Here is a search problem. For SiGe3O8 (Immm), at which biaxial strain in the (001) plane does the mean nearest-neighbour distance come to 1.82 Å within 0.01 Å? The runs use PBE+D3(BJ) in CP2K. The available settings are limited to -3, -1.5, 0, +1.5 and +3 %.

The first run, at 0 %, gives 1.84 Å. So far the result is too high. Here it helps that stretching a crystal usually moves its atoms apart. Following that, we move to -1.5 %, which gives 1.82 Å. This is within the tolerance, so the search ends here.